This section describes a search for the share of Co replaced by Rh that brings the lattice parameter c of Co2Ru (CdI2 type) to 6.43 Å, within 0.02 Å. All runs use PBEsol in VASP. Runs can be carried out at 0, 25, 50, 75 and 100 % only.

An initial calculation at 25 % yields 6.19 Å.

The result lies below the target. To establish which way the value moves, a further run is made at 75 %. It yields 6.43 Å. This is sufficiently close to 6.43 Å, and the search concludes at this point.